Among 12 crystals of three elements, the aim is a band gap of 5.030 eV (tolerance 0.200 eV). Candidates are calculated one by one using PBE0 in the unnamed plane-wave code. Prior relaxation of the structures used PBEsol.

For all candidates, the mean atomic mass is available beforehand:

```
candidate,structure,mean atomic mass (u)
CsCd4P3,R-3m,84.4
W3SeO12,Pmm2,51.4
Si2N2O,Cmc2_1,20.0
AlBiO3,R3c,56.8
Ga2InAs3,P3m1,79.8
AlGa4Sb5,R3m,91.5
PH4F,P6_3mc,9.0
LaAlO3,R-3c,42.8
Lu2Sn2O7,Fd-3m,63.6
SrTiO3,P6_3/mmc,36.7
HfTiO4,P2/c,48.4
MgSiO3,Ibam,20.1
```

Guided by earlier results for crystals of three elements, in which the band gap is mostly smaller where the mean atomic mass is higher, the search proceeds accordingly. We start with LaAlO3, which gives 6.261 eV. Since the value lies above the target, we choose AlBiO3, a crystal with a higher mean atomic mass (56.8 u). It returns 4.849 eV. After two runs, this crystal is identified as the one sought.